Selecting from crystals that contain tellurium by density

Here we search 12 crystals that contain tellurium for a density of 6.05 g/cm³ within 0.20 g/cm³. We run PBE calculations in VASP, one candidate after the other. To guide the search we use the mean atomic mass, already known for each candidate and listed below.

```
candidate,mean atomic mass (u)
PdTe (NiAs type),117
Zn4TeS3 (P-43m),61
Mg4HgTe5 (Imm2),94
Zn2TeSe (P4/mmm),84
Sb2Te2S (C2/m),106
CoPd3Te2Se2 (P3m1),99
ZrTeO4F2 (Pmmm),40
SnPbTeS (Pmm2),121
Zr2NbSnTe8 (P2/m),118
TiWSnTe6 (Cm),124
SrHgTeO (Cmcm),108
HgSnTeSe (P4/mmm),131
```

Earlier results for crystals that contain tellurium suggest a trend: a higher mean atomic mass usually comes with a higher density. The choice of candidates follows this trend.

The search starts at HgSnTeSe, and the density we obtain is 7.66 g/cm³.

The result is above the target, so the next candidate should have a lower mean atomic mass. We take Sb2Te2S, whose mean atomic mass is 106 u, and get 5.44 g/cm³.

Fitting a straight line through the last two points, we aim for a mean atomic mass of about 113 u. That leads us to PdTe (117 u), which gives 8.82 g/cm³.

A linear estimate from the last two results points to a mean atomic mass near 108 u. The closest remaining candidate is SrHgTeO (108 u), which gives 6.10 g/cm³.

That is within the tolerance, so this crystal is the one we wanted.